The density of InTe (rock salt) depends on the strain along [111] under uniaxial stress. Using r2SCAN in VASP 6.6.1, we search for the setting that brings it to 6.61 g/cm³, within 0.01 g/cm³. The setup permits calculations at -2.4, -1.2, 0, +1.2 and +2.4 %, and no other values can be chosen.

The run at 0 % serves as a starting point and gives 6.65 g/cm³.

The value obtained so far is too high. Since stretching a crystal usually lowers its density, the next run uses +2.4 %, which gives 6.60 g/cm³.

This result lies within the tolerance of the target, and the search ends here.